The question here is which biaxial strain in the (0001) plane brings the volume per atom of Ru (hcp) to 13.850 Å³, within 0.020 Å³. I ran GFN1-xTB in tblite to find it. The available runs cover -1, -0.5, 0, +0.5 and +1 % and nothing in between.

At 0 % the result is 14.054 Å³. With the value too high, I used what is known from physics: stretching a crystal usually gives it more volume. That pointed me to -0.5 %, and the run gave 13.947 Å³. A linear estimate gives about -0.95 %. The nearest available setting is -1 %, and there the value is 13.838 Å³. So the answer is -1 %, where the value is 13.838 Å³, close enough to 13.850 Å³. I needed three runs.